**Finding the share of O replaced by S that gives MgAl2O4 (Cmcm) a chosen lattice parameter a**

At which share of O replaced by S does the lattice parameter a of MgAl2O4 (Cmcm) reach 2.81 Å, to within 0.01 Å? Calculations with HSE06 in the unnamed code are used to find out. Runs are possible at 0, 2.5, 4.17 and 6.25 % and at no other settings.

We begin at 0 %, which gives 2.77 Å. With the first run already at an end of the range and its value too low, there was just one direction left to go. Moving that way to 4.17 % gave 2.83 Å. From the last two runs, a linear estimate places the target near 2.8 %. The run at 2.5 %, the nearest available, yields 2.81 Å. The value lies inside the tolerance, so the search finishes with three runs.

For reference, the runs are gathered below in the sequence in which they were performed.

```
share replaced (%)  a (Å)
0                    2.77
4.17                 2.83
2.5                  2.81
```